Which of 11 crystals that contain molybdenum has a volume per atom of 9.978 Å³ within 0.200 Å³? The volume per atom is calculated with PBEsol in Quantum ESPRESSO 7.5, one candidate at a time. The known mean atomic mass of the candidates is as follows:

```
candidate          mean atomic mass (u)
W3Mo5 (C2)                          129
V3MoO8 (C2/m)                        31
WMoO6 (P2_1/m)                       47
W2Mo (Fmmm)                         155
Ti2VMoSi4 (Pmmm)                     44
WMoO6 (Imma)                         47
Nb2WMoO8 (Pmmm)                      49
W2MoS6O3 (Cmmm)                      59
Hf2NbMoN4 (P-6m2)                    75
IrMo (Pmma)                         144
TiMoN2 (Cc)                          43
```

Previous results for crystals that contain molybdenum link a higher mean atomic mass mostly to a larger volume per atom, and the choice is based on this.

First, WMoO6 (P2_1/m) is calculated, giving 13.937 Å³. The value exceeds the target, so V3MoO8, with a lower mean atomic mass of 31 u, comes next and gives 9.974 Å³. This is the crystal sought, and the search ends.